Volume per atom among crystals that contain aluminium

This entry searches 9 crystals that contain aluminium for a volume per atom of 24.25 Å³, allowing a deviation of 0.60 Å³. Each candidate is calculated separately with MACE-MPA-0+D3(BJ) in MACE.

Known in advance for all candidates is the mean atomic mass, as listed here:

```
candidate     structure  mean atomic mass (u)
Al3Ga2Sb2As3         Cm                 68.87
GaAlSb2              Cm                 85.06
Al3SbP2              Cc                 44.11
Al2SiO5            Pnma                 20.26
Sr2NbAlO6         Fm-3m                 39.11
Li2LaAlO4          C2/m                 30.47
AlGa2SbAs2         Imm2                 73.01
TaAl3O7            Cmmm                 33.99
AlGaIn2O6         P-6m2                 42.23
```

Among crystals that contain aluminium, a higher mean atomic mass has generally gone together with a larger volume per atom in earlier results, and the search makes use of this. The first calculation concerns TaAl3O7, and the result is 10.53 Å³. The value lies below the target. The search therefore turns to AlGa2SbAs2, whose mean atomic mass of 73.01 u is higher, and obtains 24.66 Å³. Its value lies within the tolerance, and this crystal is accordingly the one that was sought. The search required two runs.